Finding a match for a specified band gap among crystals that contain lead

To find a crystal among 13 crystals that contain lead whose band gap equals 1.71 eV within 0.07 eV, we calculated the band gap candidate by candidate using LDA in SIESTA 5.4.2.

The following table gives, for each candidate, the formation energy known from earlier calculations.

| candidate | structure | formation energy (eV/atom) |
|---|---|---|
| ZnPbS2 | Pmmn | -0.6248 |
| PbSeS | Ima2 | -0.4083 |
| SnPb | R-3m | 0.0242 |
| SiPbO3 | cubic perovskite | -2.2503 |
| Na2InPb | F-43m | -0.1652 |
| AgPb | P4/mmm | 0.1481 |
| CaTi2PbO6 | I-42m | -3.2149 |
| NbPbO3 | cubic perovskite | -2.4264 |
| CdPbTe2 | R-3m | -0.2994 |
| Sr2TiPbO6 | P4/mmm | -2.8584 |
| Mg2PbI6 | R3m | -1.3900 |
| SrPbSe2 | R-3m | -1.4074 |
| Ba2PbP2 | Cmc2_1 | -0.8685 |

Among crystals that contain lead, earlier results indicate that a higher formation energy is mostly accompanied by a smaller band gap. This relation was used to select the next candidate.

The first candidate, SnPb, gives a band gap of 0.00 eV.

This is below the target, so we turned to a crystal with a lower formation energy, namely SiPbO3 (-2.2503 eV/atom), which gives 1.69 eV.

This crystal is therefore the one sought, and the search ended after two runs.